This section seeks the strain along [0001] under uniaxial stress that brings the density of Au (P6_3/mmc) to 18.391 g/cm³, within 0.007 g/cm³. The calculations are done with PET-MAD-S 1.6 in UPET. Within this work, runs are possible at -1.5, -0.75, 0, +0.75 and +1.5 % and at no other settings.

Starting at 0 %, the calculation gives 18.328 g/cm³. It is known that stretching a crystal usually lowers its density. With the present value too low, the next run therefore uses -0.75 %, which yields 18.366 g/cm³. The last two runs, joined by a straight line, place the target at about -1.24 %. At -1.5 %, the nearest setting to that, the result is 18.394 g/cm³. The tolerance is satisfied at this point, which concludes the search.